### Progress report: searching films with (010) faces for a chosen ionisation energy

The question is which of 14 films with (010) faces has an ionisation energy of 5.572 eV, within 0.100 eV. We calculate the ionisation energy with HSE06@PBE in GPAW 26.7.0, one candidate at a time. We did not relax the structures with the same method. They had been relaxed with PBE before these calculations. For each candidate, the band gap is known from previous calculations, as listed below.

| candidate | crystal structure | film | band gap (eV) |
|---|---|---|---|
| Al2GaP3(010) | Cc | 5.8 Å | 1.10 |
| ZnSiN2(010) | Pna2_1 | 12.6 Å | 3.86 |
| AlGa2SbAs2(010) | Cm | 8.4 Å | 1.56 |
| K6Au6Ge3Te4Se8(010) | – | 10 Å, Te at the surface | 2.01 |
| Ga3In2P5(010) | Cm | 6.0 Å | 1.24 |
| AlH3(010) | Pnnm | 7.4 Å | 4.07 |
| GeSnTeS(010) | Cm | 6.3 Å | 0.88 |
| BaF2(010) | Pnma | 8.2 Å | 7.76 |
| MgBe3O4(010) | Cm | 7.1 Å | 5.56 |
| ZnCd2SeS2(010) | Imm2 | 8.3 Å | 2.31 |
| Al4As3P(010) | Cm | 4.0 Å | 2.73 |
| Al2GaIn2P5(010) | Cm | 6.0 Å | 1.33 |
| Si2Sn(010) | Imm2 | 12.4 Å, H-capped | 1.17 |
| Zn3CdHg2Se6(010) | Cm | 6.3 Å | 2.06 |

A useful guide comes from earlier results for films with (010) faces: where the band gap is larger, the ionisation energy is mostly higher as well.

Our first calculation was for AlH3(010). Its ionisation energy is 7.687 eV. The result is above the target, which points to a crystal with a smaller band gap. Next is GeSnTeS(010) (0.88 eV), giving 4.889 eV. A straight line through the last two results puts the target at a band gap of about 1.66 eV. Of the remaining candidates, AlGa2SbAs2(010) (1.56 eV) comes nearest, and it gives 5.256 eV. Drawing a straight line through the last two results, we expect the target at a band gap of roughly 2.15 eV. Zn3CdHg2Se6(010), with 2.06 eV, is the nearest remaining candidate and gives 6.251 eV. From a linear estimate through the last two points, the target corresponds to a band gap near 1.72 eV. The closest candidate left is K6Au6Ge3Te4Se8(010), at 2.01 eV, which yields 5.575 eV. This crystal meets the target within the tolerance, so no further candidates were needed after five runs.